Which biaxial strain in the (001) plane gives Ga4InSb3As2 (I-4m2) a density of 5.63 g/cm³, within 0.01 g/cm³? Runs with PET-OMAD-S+D3(BJ) in UPET settle this. We may carry out runs at 0, +0.8, +1.6 and +2.4 % and at no intermediate or additional settings.

We start at 0 % and obtain 5.74 g/cm³.

At present the value is too high. It is known that stretching a crystal usually lowers its density, so the search moves to +1.6 %. This gives 5.67 g/cm³.

Linearly, the target would lie at about +2.51 %. The closest setting available is +2.4 %. It gives 5.63 g/cm³.

This falls within the tolerance, which ends the search.